### Biaxial strain in the (0001) plane as a control on the minimum direct gap of ScInN2 (P3m1)

This exercise finds the biaxial strain in the (0001) plane giving ScInN2 (P3m1) a minimum direct gap of 1.44 eV, within 0.01 eV. All runs are PBEsol calculations in ABINIT 10.8.3. Only the settings -1, 0, +1 and +2 % are available for runs.

We start at 0 % and obtain 1.46 eV. Since the value is too high and the direction is unknown, we try +2 %. This gives 1.36 eV. We now know the answer lies between 0 % and +2 %. At +1 % the result is 1.44 eV. This meets the target of 1.44 eV within the tolerance, and the search stops.